Target estimated Vickers hardness among crystals that contain boron

Among 13 crystals that contain boron, we search for one with an estimated Vickers hardness of 8 GPa, within 1 GPa. Candidates are calculated one at a time with SevenNet-0 in SevenNet. Earlier calculations provide the formation energies below for the candidates.

| candidate | structure | formation energy (eV/atom) |
|---|---|---|
| B6Sb2AsP3 | Pm | -0.0156 |
| In2BAs2P | I-4m2 | 0.0332 |
| AlB4N5 | R3m | -1.0420 |
| Al4BSb2As3 | Imm2 | -0.1795 |
| Al5B3N8 | Pm | -1.0981 |
| Al4BAs5 | Imm2 | -0.3002 |
| Ga3BP4 | P-43m | -0.3138 |
| GaB4AsP4 | R3m | -0.2210 |
| Al4GaB3As8 | Cm | -0.1155 |
| B2PN | I-42d | -0.3119 |
| BP | zinc blende | -0.4482 |
| GaB3P4 | P-43m | -0.2825 |
| Al3BAs2P2 | Pm | -0.3308 |

Earlier results for crystals that contain boron show that those with a higher formation energy mostly have a lower estimated Vickers hardness, which guides the choice.

1. The first candidate is Al5B3N8, with an estimated Vickers hardness of 16 GPa.
2. Too high, so we move to a higher formation energy: BP, with -0.4482 eV/atom, gives 10 GPa.
3. The last two results, joined by a straight line, point to a formation energy of about -0.2316 eV/atom. The nearest candidate left is GaB4AsP4 (-0.2210 eV/atom), which gives 7 GPa.

With the target of 8 GPa met within tolerance, this crystal ends the search. In total, three runs were made.